For Ba2ZrSnO6 (Fm-3m) I looked for the pressure that gives a density of 6.85 g/cm³, accepting a deviation of up to 0.01 g/cm³. The calculations were done with AM05 in Quantum ESPRESSO 7.5. Only the following settings can be run: 0, 1.5, 3 and 4.5 GPa.

My first setting was 0 GPa, which gives 6.73 g/cm³. Status: the value is too low. From physics, pressure raises the density. I therefore ran 1.5 GPa next, which returned 6.79 g/cm³.

From the last two runs, a linear estimate points to about 3.0 GPa, so I chose 3 GPa as the nearest available setting. It gives 6.85 g/cm³. The result is within tolerance of the target, so no further runs are needed. Total: three runs.